The question here is at which strain along [0001] under uniaxial stress the volume per atom of NiHI (P6_3/mmc) reaches 17.906 Å³, within 0.020 Å³. We answer it with PBE calculations in VASP. We were able to run the calculations at -1.5, -0.75, 0, +0.75 and +1.5 %, and at no other settings.

At +1.5 %, the starting point, the result is 18.271 Å³. Because stretching a crystal usually gives it more volume, a result that is too high tells us which side of the range to try next. We therefore choose +0.75 % and obtain 18.170 Å³. A straight line through the last two runs reaches the target at about −1.21 %. The nearest available setting is −1.5 %, which gives 17.871 Å³. Since the results at −1.5 % and +0.75 % bracket the target, we try 0 %, which lies in between, and obtain 18.069 Å³. The target lies between the results at −1.5 % and 0 %, so the next run is at −0.75 %, between them. It gives 17.970 Å³. The search ends without a setting inside the tolerance. The target of 17.906 Å³ falls between the results for −1.5 % and −0.75 %, which are adjacent among the available settings, yet both miss it. −1.5 % comes closest, with 17.871 Å³. Interpolating linearly between the two gives an estimate of about −1.23 %.